**Searching films that contain tin for a target electron affinity**

The aim is to find, among 13 films that contain tin, a crystal with an electron affinity of 3.468 eV, accepted within 0.100 eV. Each candidate is calculated separately with r2SCAN+rVV10, using VASP. The crystal structures used here were relaxed beforehand with PBEsol. The following table gives the band gap of the candidates, as obtained in earlier calculations.

| candidate | crystal structure | film | band gap (eV) |
|---|---|---|---|
| BaCaSn2S4(010) | – | 12 Å, Ca at the surface | 2.094 |
| SnPbTe2(110) | – | 10 Å, Sn at the surface | 0.292 |
| GeSnTeS(11-20) | R3m | 8.3 Å | 0.805 |
| Li2SnO3(100) | Cmc2_1 | 10.1 Å | 2.837 |
| SnSe2(110) | I-42d | 10.2 Å | 1.415 |
| Sn2PbS3(11-20) | P-3m1 | 8.2 Å | 1.075 |
| BaSrSn2S4(010) | – | 12 Å, Sr at the surface | 2.046 |
| SiSn(100) | Ama2 | 8.4 Å, H-capped | 1.240 |
| SnPb4Se5(100) | I4/mmm | 8.6 Å | 0.969 |
| GeSnTeSe(11-20) | R3m | 4.2 Å | 0.947 |
| Si6SnC(11-20) | R3m | 3.7 Å | 0.213 |
| SnC(10-10) | wurtzite | 15.4 Å, H-capped | 1.751 |
| BaSnS2(010) | – | 12 Å, Ba at the surface | 2.107 |

For films that contain tin, earlier results indicate that the electron affinity is mostly smaller where the band gap is larger. The search uses this to decide which candidate to try. The first candidate is GeSnTeS(11-20), with a calculated electron affinity of 4.021 eV. To bring the value down, the next candidate should have a larger band gap. The choice is SiSn(100), at 1.240 eV, which gives 3.525 eV. The search is complete after two runs, because this crystal matches the target within the tolerance.